**Target band gap within crystals of space group Cm**

Among 12 crystals of space group Cm, one with a band gap of 0.69 eV within 0.10 eV is sought. RPBE calculations in GPAW, one candidate at a time. Geometries come from a relaxation with PBE. Mean atomic mass, already known, for each candidate:

| candidate | mean atomic mass (u) |
|---|---|
| AlGaIn4As3P3 | 72.81 |
| Ge5Sn3 | 89.91 |
| MnH4BrClO2 | 22.92 |
| ScGaO3 | 32.54 |
| MgSn5O6 | 59.49 |
| Si2Ge | 42.93 |
| Si2Pb | 87.79 |
| Si2Sn | 58.29 |
| AlGa2InS6 | 47.36 |
| AlGaInP3 | 50.74 |
| Al3InO6 | 29.18 |
| Ga3As2P | 65.00 |

For crystals of space group Cm, earlier results link a higher mean atomic mass mostly to a smaller band gap. The choice of candidates follows this. Starting with Al3InO6: band gap 2.64 eV. The result is too high, which points to a higher mean atomic mass. The next candidate is therefore AlGaIn4As3P3, with a mean atomic mass of 72.81 u, and it gives 0.22 eV. Linear estimate for mean atomic mass: about 64.34 u. Next Ga3As2P, the nearest remaining at 65.00 u: 0.73 eV. This crystal is the one looked for, and the search ends here.